### A search over thickness of a film with (100) faces for a target mean nearest-neighbour distance in YSc2In2N5 (C2/m)

This protocol describes a search for the thickness of a film with (100) faces at which the mean nearest-neighbour distance of YSc2In2N5 (C2/m) equals 2.2008 Å within 0.0050 Å. All runs use PBEsol in the unnamed code. Keep in mind that calculations are possible at 4.7, 9.4, 14 and 18.7 Å and at no other settings.

Run 1 is made at 9.4 Å. Result: 2.1704 Å. The result lies below the target. Since one run gives no direction, we probe at 18.7 Å and get 2.2175 Å. Since the results at 9.4 Å and 18.7 Å bracket the target, the next run is at 14 Å, in between. Result: 2.1989 Å. Since this value is within the tolerance, we stop here, after three runs.